A target electron affinity among films that contain tellurium

We are looking among 14 films that contain tellurium for one with an electron affinity of 3.986 eV, give or take 0.070 eV. Each candidate is calculated separately with PBE in GPAW.

Earlier calculations give the band gap of each candidate. The table below lists them.

| candidate | crystal structure | film | band gap (eV) |
|---|---|---|---|
| SrTe(110) | rock salt | 9.5 Å | 1.824 |
| LiGaTe2(110) | I-42d | 4.5 Å | 2.133 |
| PbTe(110) | rock salt | 11.6 Å | 0.351 |
| BiSb3Te4Se2(010) | Cm | 6.3 Å | 0.617 |
| YTeF(100) | P4/nmm | 12.2 Å | 0.941 |
| YCuTeO(11-20) | P3m1 | 6.0 Å | 1.431 |
| Ge2SnTe2S(010) | Cm | 4.2 Å | 1.020 |
| SrMgTeSe(11-20) | R3m | 8.7 Å | 1.828 |
| Ga2Te3(010) | Cc | 12.9 Å | 0.621 |
| Ge2TeS(010) | Cm | 6.0 Å | 0.816 |
| CdTe(11-20) | wurtzite | 11.6 Å | 1.404 |
| Cd2TeSe(10-10) | – | 8 Å, Te at the surface | 0.991 |
| Na2Bi2TeS3(010) | Cm | 10.4 Å | 0.946 |
| SrCaTeS(11-20) | R3m | 11.0 Å | 1.670 |

The choice follows a trend seen for films that contain tellurium. Earlier results show that a larger band gap mostly comes with a smaller electron affinity.

For YCuTeO(11-20), the first candidate, the electron affinity is 2.743 eV. Too low, which points to a smaller band gap. PbTe(110), at 0.351 eV, gives 4.257 eV. A linear estimate through the last two points suggests a band gap near 0.544 eV. BiSb3Te4Se2(010), with 0.617 eV, is the nearest candidate left, and it gives 4.256 eV. Above the target, so a larger band gap is next: Ge2TeS(010) with 0.816 eV. Result: 4.195 eV. Drawing a line through the last two points, the target sits near a band gap of 1.498 eV. CdTe(11-20) comes closest with 1.404 eV and gives 3.975 eV. CdTe(11-20) gives 3.975 eV, close enough to 3.986 eV, and we stop after five runs.